Tuning the band gap of V2O5 (Pmmn) by biaxial strain in the (100) plane

Exercise: at which biaxial strain in the (100) plane does the band gap of V2O5 (Pmmn) reach 1.885 eV, within 0.005 eV? Calculations with PBE in SIESTA answer this. Runs are possible only at -0.5, 0, +0.5 and +1 %.

Run 1, at 0 %, gives 1.856 eV.

This is too low, and one run cannot show which way to go, so a second run is made at +0.5 %. It gives 1.886 eV.

This lies within the tolerance, so the search ends after two runs.

By interpolating between runs, the value 1.885 eV itself falls at about +0.483 %.